**TiCoO3 (R-3): finding the biaxial strain in the (10-10) plane for a given in-plane stress**

Which biaxial strain in the (10-10) plane gives TiCoO3 (R-3) an in-plane stress of 7.588 GPa, within 0.800 GPa? Runs with PBE in the unnamed code settle this. We may carry out runs at -3, -1.5, +1.5 and +3 % and at no intermediate or additional settings.

The first run, at −3 %, gives −7.794 GPa. The current result is too low. Given that more stretching needs more tensile stress, −1.5 % is the sensible next choice, and it yields −3.901 GPa.

A linear estimate from the last two runs puts the target near +2.9 %. We take the closest setting, +3 %, and obtain 7.377 GPa. This falls within the tolerance, which ends the search.